### Screening of crystals that contain chromium for a target elastic constant C11

Which of 9 crystals that contain chromium has an elastic constant C11 of 454.06 GPa, within 10.00 GPa? Candidates were calculated one at a time using PET-OMat-S in UPET.

Earlier calculations had given the following values of formation energy for the candidates.

\begin{tabular}{lrr}
\hline
candidate & structure & formation energy (eV/atom) \\
\hline
NbCrN2 & P-6m2 & -0.7280 \\
CrCd2NiPt2 & R3m & 0.2350 \\
CrCoIrPb & F-43m & 0.3685 \\
Cr3Fe3Sn2 & P-6m2 & 0.2041 \\
Cr3Ge2 & P-6m2 & 0.0714 \\
CrMoS6 & Fm-3m & 0.1271 \\
CrNi4 & I4/m & -0.0187 \\
ZrCr3CN3 & P3m1 & -0.4403 \\
Nb2CrN3 & I4/mmm & -0.7683 \\
\hline
\end{tabular}

Among crystals that contain chromium, earlier data showed formation energy and elastic constant C11 mostly moving in opposite directions: a higher formation energy usually meant a lower elastic constant C11. Candidates were picked accordingly. CrNi4 was calculated first. Its elastic constant C11 came out at 323.64 GPa. Too low. The next candidate, ZrCr3CN3, had a lower formation energy (-0.4403 eV/atom) and gave 376.39 GPa. Since the value fell short of the target, NbCrN2 was chosen for its lower formation energy of -0.7280 eV/atom. The result was 460.33 GPa. The result met the target of 454.06 GPa within the tolerance, so this was the crystal being sought.